## A hunt through crystals that contain mercury for a given band gap

Among 13 crystals that contain mercury, we seek one whose band gap is 0.56 eV, within 0.10 eV. Calculations with MS2 in GPAW 26.7.0 check the candidates one at a time. The atom positions and cell shapes come from an earlier relaxation with r2SCAN. The table below gives the mean atomic mass of each candidate, which is known in advance.

<table>
<tr><th>candidate</th><th>structure</th><th>mean atomic mass (u)</th></tr>
<tr><td>Zn5Hg3SeS7</td><td>P3m1</td><td>77</td></tr>
<tr><td>CuAgHgSnSe4</td><td>I-4</td><td>101</td></tr>
<tr><td>MgHgSe2</td><td>P3m1</td><td>96</td></tr>
<tr><td>HgTe</td><td>rock salt</td><td>164</td></tr>
<tr><td>Cu2HgSnSe4</td><td>I-42m</td><td>95</td></tr>
<tr><td>MgHgO2</td><td>R-3m</td><td>64</td></tr>
<tr><td>Cu2HgGeTe4</td><td>I-42m</td><td>114</td></tr>
<tr><td>CsYHgSe3</td><td>Cmcm</td><td>110</td></tr>
<tr><td>Na4HgP2</td><td>R-3m</td><td>51</td></tr>
<tr><td>K4HgP2</td><td>R-3m</td><td>60</td></tr>
<tr><td>CaHgO2</td><td>R-3m</td><td>68</td></tr>
<tr><td>CsYHgS3</td><td>Cmcm</td><td>86</td></tr>
<tr><td>HgSnTeS</td><td>P4/mmm</td><td>120</td></tr>
</table>

Among crystals that contain mercury, a higher mean atomic mass mostly goes with a smaller band gap, according to earlier results. The search uses this to pick the next candidate. We start with HgTe. The result is 0.00 eV. The result is below the target. We turn to a crystal with a lower mean atomic mass: HgSnTeS, at 120 u. Its result is 0.00 eV. That is too low. So the next crystal should have a lower mean atomic mass. We pick CuAgHgSnSe4, with 101 u. It gives 0.00 eV. To bring the value up, we need a lower mean atomic mass. CsYHgS3 has 86 u and gives 2.47 eV. A linear estimate puts the ideal mean atomic mass at about 98 u. Among those left, MgHgSe2 is nearest with 96 u. It gives 0.61 eV. This crystal is the one that was sought, and the search stops.